Band gap of MoS2 (R3m) as a function of pressure

The question here is at which pressure the band gap of MoS2 (R3m) reaches 0.682 eV, within 0.007 eV. We answer it with calculations using LDA in CP2K 2026.2. Results can be looked up for the settings 0, 0.5, 1 and 2 GPa, but not for any intermediate setting.

At 0.5 GPa, the first run gives 0.645 eV. That is too low, and one run alone does not show which way to go, so a second run is made at 2 GPa. It gives 0.548 eV.

Drawing a straight line through the last two results, we expect the target at about -0.07 GPa. The run at 0 GPa, the nearest setting we can use, gives 0.685 eV. With this result the target of 0.682 eV is met, and the search ends.